I looked for a crystal among 12 crystals of space group Fm-3m with a formation energy of -0.729 eV/atom within 0.100 eV/atom, calculating one candidate at a time with RPBE in VASP. For every candidate, the mean atomic mass is known in advance:

```
candidate	mean atomic mass (u)
LaYTi2O6	42
Ba2TaAlO6	58
NbW7C8	92
Cs2TaNbS6	73
SrTi2PbO6	49
Cu6PdPt	85
Cs2TaBiS6	85
SrMgTi2O6	30
NiCu6Pt	79
SrCaTi2O6	32
Cs2TaVS6	69
BaSrTi2O6	42
```

Earlier results for crystals of space group Fm-3m point to a rule that holds for most of them: a higher mean atomic mass goes with a higher formation energy. The candidates were picked on that basis.

1. First candidate: Ba2TaAlO6, giving -2.781 eV/atom.
2. Since the value is too low, the next choice is NbW7C8, whose mean atomic mass is higher at 92 u. The result is 0.154 eV/atom.
3. The result is above the target, so I took NiCu6Pt, with a lower mean atomic mass of 79 u. It gives -0.055 eV/atom.
4. That is too high, so the next candidate has a lower mean atomic mass: Cs2TaVS6, at 69 u. It gives -0.663 eV/atom.

So this crystal is the one that was wanted, and no further candidates need to be checked.